### Finding the biaxial strain in the (001) plane at which NbP (I4_1md) reaches a target density

Goal: find the biaxial strain in the (001) plane that gives NbP (I4_1md) a density of 6.44 g/cm³, to within 0.01 g/cm³. Method: PBE in GPAW 26.7.0. Runs are possible only at 0, +1, +2 and +3 %.

The first run is at +2 %. It gives 6.31 g/cm³. The value so far is too low. Since stretching a crystal usually lowers its density, the next setting is 0 %. It gives 6.44 g/cm³. Close enough. The search stops after two runs.